Which of 10 crystals that contain indium has a band gap of 1.38 eV, to within 0.06 eV? I answer it with r2SCAN in the unnamed plane-wave code, one candidate after another.

From earlier calculations, the candidates have the following values of formation energy.

```
candidate	structure	formation energy (eV/atom)
In2HgTe4	I-42m	-0.408
YGaIn2N4	I4/mmm	-0.445
AlIn2BN4	Cm	-0.362
In2SbAs	I-42m	-0.301
ZnIn3Se3S	Pm-3m	-0.530
In3NiCu	P3m1	-0.126
In8SbN7	Cm	0.063
Sc2AlIn2N5	R3m	-1.040
Al2InB2N5	R3m	-0.684
InSb2BrO4	P4/mmm	-1.454
```

For crystals that contain indium, earlier results show the band gap mostly falling as the formation energy rises. I use this to pick the next candidate.

For In2HgTe4, the first candidate, the band gap comes out at 0.87 eV. That is too low, so I take a crystal with a lower formation energy next: Al2InB2N5, whose formation energy is -0.684 eV/atom. It gives 1.36 eV. This lies within the tolerance, so the search ends with this crystal after two runs.